## Search over pressure for a target density of Ba2MgWO6 (Fm-3m)

Using Quantum ESPRESSO with PBEsol, I looked for the pressure at which the density of Ba2MgWO6 (Fm-3m) came to 7.730 g/cm³, allowing a deviation of 0.020 g/cm³. The calculations could only be run at 0, 2.5, 5 and 10 GPa.

At 0 GPa, the first result was 7.266 g/cm³.

The result so far was too low, and pressure raises the density. That pointed to 2.5 GPa as the next setting, which gave 7.395 g/cm³.

The last two runs, joined by a straight line, pointed to about 9.0 GPa. The closest setting I could use was 10 GPa, and it gave 7.741 g/cm³.

The result was within the tolerance, which ended the search after three runs.